Searching among crystals of three elements for a target minimum direct gap

The task is to find, among 9 crystals of three elements, a crystal whose minimum direct gap is 1.9 eV, within 0.1 eV. Each candidate is calculated in turn with LDA as implemented in VASP.

Earlier calculations provide the volume per atom for every candidate. These values are collected below.

```json
[
  {"candidate": "LaAlO3", "structure": "P-6m2", "volume per atom (Å³)": 15.994},
  {"candidate": "NaNbO3", "structure": "R-3", "volume per atom (Å³)": 12.451},
  {"candidate": "YAlN2", "structure": "I4_1/amd", "volume per atom (Å³)": 11.479},
  {"candidate": "GaCuO2", "structure": "P6_3/mmc", "volume per atom (Å³)": 10.609},
  {"candidate": "Al3BiO6", "structure": "R3", "volume per atom (Å³)": 9.769},
  {"candidate": "K2PtS2", "structure": "Immm", "volume per atom (Å³)": 22.557},
  {"candidate": "ZnSnP2", "structure": "I-42d", "volume per atom (Å³)": 21.788},
  {"candidate": "In2CdTe4", "structure": "I-4", "volume per atom (Å³)": 33.357},
  {"candidate": "SrMgO2", "structure": "R-3m", "volume per atom (Å³)": 12.536}
]
```

For crystals of three elements, earlier results indicate that the minimum direct gap is mostly smaller when the volume per atom is larger. The search makes use of this.

The search begins with YAlN2. Its minimum direct gap is 1.0 eV. This is too low, so a crystal with a smaller volume per atom comes next: Al3BiO6, whose volume per atom is 9.769 Å³. It gives 2.8 eV. A straight line through the last two results puts the target at a volume per atom of about 10.624 Å³. Of the crystals left, GaCuO2 comes nearest, with 10.609 Å³, and gives 1.9 eV. This crystal is therefore the one that was sought, and the search ends after three runs.